Selecting by maximum zone-centre phonon frequency without LO shift among crystals that contain lithium

In this section I look among 11 crystals that contain lithium for one whose maximum zone-centre phonon frequency without LO shift is 465.59 cm⁻¹, to within 20.00 cm⁻¹. Each candidate was calculated in turn with PBE, using the unnamed code.

For each candidate I already have the volume per atom from previous calculations, which the following table lists.

```
candidate,structure,volume per atom (Å³)
Li2CdSiTe4,I-4,31.68
LiOsSn2O6,Fm-3m,12.28
LiNbS3,R3c,19.67
CaLiAs,P-62m,21.07
Li3Ag3Sn2,Pmm2,18.39
Li2Mn3CdO8,R-3m,11.47
Li2BiAsCl12,P-1,26.05
LiZrNbAu,Pmm2,17.99
Li2PbSb2O7,I4/mmm,12.39
LiInO2,P6_3/mmc,13.90
BaLiScTeO6,F-43m,12.43
```

In earlier results for crystals that contain lithium, the volume per atom and the maximum zone-centre phonon frequency without LO shift have mostly moved in opposite directions, a larger volume per atom going with a lower maximum zone-centre phonon frequency without LO shift. I follow this trend in picking the next candidate.

The search starts with Li2PbSb2O7. Its maximum zone-centre phonon frequency without LO shift is 689.49 cm⁻¹. The result is above the target. Moving to a larger volume per atom, I took LiNbS3, at 19.67 Å³, which gives 437.07 cm⁻¹. From the last two results, a linear estimate gives a volume per atom of about 18.85 Å³ for the target. The candidate left with the closest volume per atom is Li3Ag3Sn2 (18.39 Å³), and it gives 338.83 cm⁻¹. The result for Li3Ag3Sn2 moved away from the target, contrary to the rule of thumb, so the volume per atom is evidently not all that matters. I continue the search nonetheless. As the value is too low, I went on to LiInO2, whose volume per atom of 13.90 Å³ is smaller. The calculation gives 887.47 cm⁻¹. A straight line through the last two results puts the target at a volume per atom of about 17.35 Å³. Of the remaining candidates, LiZrNbAu comes nearest, at 17.99 Å³, and it gives 462.67 cm⁻¹. This crystal is the one sought, and five runs were enough to find it.